Which of 10 crystals of space group R3c had a minimum direct gap of 2.58 eV, within 0.20 eV? To find out, we calculated the minimum direct gap of one candidate at a time, using PBE0@PBE in GPAW. The structures used here came from an earlier relaxation with PBEsol.

Before starting, we collected the known mean atomic mass of each candidate in a table.

| candidate | mean atomic mass (u) |
|---|---|
| HfZnO3 | 58 |
| LiBiO3 | 53 |
| AlInO3 | 38 |
| GaInS3 | 56 |
| GaBiS3 | 75 |
| AlBiS3 | 66 |
| InBiS3 | 84 |
| AlGaO3 | 29 |
| AlInS3 | 48 |
| LiTaO3 | 47 |

Our choice was guided by earlier results for crystals of space group R3c. In those, a higher mean atomic mass had mostly come with a smaller minimum direct gap.

As the first candidate we took AlGaO3. The result was 6.51 eV. The result was above the target. We therefore picked HfZnO3, with a higher mean atomic mass of 58 u, and got 6.22 eV. This was too high, so next we chose a crystal with a higher mean atomic mass: InBiS3, whose mean atomic mass is 84 u. It gave 2.46 eV. This crystal met the target of 2.58 eV within the tolerance, so we stopped.